The aim is to find, among 10 crystals of space group C222, one with a maximum zone-centre phonon frequency without LO shift of 500.4 cm⁻¹, to within 20.0 cm⁻¹. The maximum zone-centre phonon frequency without LO shift is calculated with SevenNet-0 in SevenNet, one candidate at a time.

The table sets out the bulk modulus of every candidate, as known from earlier calculations.

| candidate | bulk modulus (GPa) |
|---|---|
| Al6P5N | 99.56 |
| Li4AuPd3Pb4 | 41.89 |
| CuAuSn8 | 48.02 |
| Ga6P5N | 71.61 |
| In6P5N | 57.94 |
| ZrTi2MoSi8 | 148.17 |
| Ti3WO8 | 162.26 |
| Zr2GeO6 | 76.78 |
| MgZn3Cd2O6 | 114.56 |
| Zr2HfNbO8 | 154.50 |

Among crystals of space group C222, a higher bulk modulus has mostly gone with a higher maximum zone-centre phonon frequency without LO shift in earlier results. The choice follows this. The search starts with Ga6P5N, which gives 341.0 cm⁻¹. The last result is too low, so a crystal with a higher bulk modulus comes next: Al6P5N, at 99.56 GPa. It gives 440.4 cm⁻¹. Drawing a straight line through the last two points gives a bulk modulus of roughly 116.43 GPa. Nearest among the rest is MgZn3Cd2O6 (114.56 GPa), yielding 508.9 cm⁻¹. Close enough to 500.4 cm⁻¹, so this crystal is the one looked for.